# Matching a required Debye temperature within a set of crystals of three elements

Among 11 crystals of three elements, a crystal with a Debye temperature of 736.25 K, within 20.00 K, was sought. Candidates were calculated one after another using MACE-MPA-0 in MACE 0.3.16.

For each candidate, mean nearest-neighbour distance was available from earlier calculations and is shown here.

```
candidate                  mean nearest-neighbour distance (Å)
Al4AsP3 (I-42m)                                          2.389
ZrW5N6 (C2/m)                                            2.099
YGaO3 (Pnma)                                             2.056
SiPbO3 (cubic perovskite)                                2.042
Mg4VN4 (P-43m)                                           2.047
Fe2Ni3Pt3 (P-4m2)                                        2.615
Sn2Te3S (R-3m)                                           2.835
NiCu2Pt (Pmm2)                                           2.553
Ti3GeO8 (C2/m)                                           1.936
Hf2InN (P6_3/mmc)                                        2.453
V2MnFe (P4/mmm)                                          2.481
```

For crystals of three elements, earlier results indicated that Debye temperature mostly fell as mean nearest-neighbour distance rose, with a larger mean nearest-neighbour distance giving a lower Debye temperature. Candidates were chosen accordingly. The search began with ZrW5N6, whose Debye temperature came out as 385.78 K. To bring the value up toward the target, Ti3GeO8 was taken next for its smaller mean nearest-neighbour distance of 1.936 Å. The result was 732.94 K. This crystal was within the tolerance of the target, and the search ended after two runs.